Selecting from crystals of the WC type by their shear moduli

The task is to find, among 12 crystals of the WC type, one whose shear modulus is 118.5 GPa within 8.0 GPa. Candidates are calculated one by one with PET-OMat-S, using UPET 0.3.1. Earlier calculations give the formation energy of each candidate, as listed in the following table.

```
candidate	formation energy (eV/atom)
NbP	-0.9901
WP	-0.4159
CoCu	0.1502
NbN	-1.1462
WC	-0.1771
WSi	-0.0590
ZrHf	0.0035
TaC	-0.2332
WN	-0.2091
HfV	0.3764
TaP	-0.9192
VN	-1.2327
```

For crystals of the WC type, earlier results link a higher formation energy to a lower shear modulus in most cases. The choice of the next candidate follows this rule.

Calculated first, NbN has a shear modulus of 210.3 GPa. This is too high, so a crystal with a higher formation energy comes next: WP, with -0.4159 eV/atom. It gives 145.4 GPa. Fitting a straight line to the last two results gives about -0.1132 eV/atom as the formation energy for the target. With -0.0590 eV/atom, WSi is the nearest candidate left, and it comes out at 77.4 GPa. According to a straight line through the two most recent results, the target corresponds to a formation energy of about -0.2747 eV/atom. Of the crystals not yet calculated, TaC, with -0.2332 eV/atom, lies nearest, and it gives 126.5 GPa. The crystal sought is therefore this one, found within the tolerance of the target after four runs.